Which of 14 crystals of three elements has a minimum direct gap of 3.153 eV, within 0.200 eV? This was determined by calculating the minimum direct gap of one candidate at a time in PySCF with HSE06. Structural relaxation was done separately with PBEsol, and the relaxed structures were used as input.

For each candidate, the mean atomic mass is already available:

```
candidate                   mean atomic mass (u)
LaAlSe3 (I-4m2)                            80.56
Al2AsP (Pmn2_1)                            39.96
Li2CuI3 (P-3m1)                            76.35
Cs4PCl (P-6m2)                             99.68
Al3AsP2 (P3m1)                             36.30
Al2GaN3 (P-3m1)                            27.62
TiPtSn (half-Heusler)                     120.55
Pb2TeSe (P-4m2)                           155.24
Li2CuBr3 (P-3m1)                           52.86
SrHfSe3 (cubic perovskite)                100.60
SrHfO3 (cubic perovskite)                  62.82
BaLiAs (P-6m2)                             73.06
Al2InAs3 (P3m1)                            65.59
AlBN2 (P3m1)                               16.45
```

The choice was guided by a trend seen in earlier results for crystals of three elements: a higher mean atomic mass mostly comes with a smaller minimum direct gap.

1. The search begins with LaAlSe3. Its minimum direct gap comes out as 0.665 eV.
2. As the result is below the target, Al3AsP2 was chosen next for its lower mean atomic mass (36.30 u). This gives 3.222 eV.

This is therefore the crystal that was being looked for, with the target of 3.153 eV met within tolerance.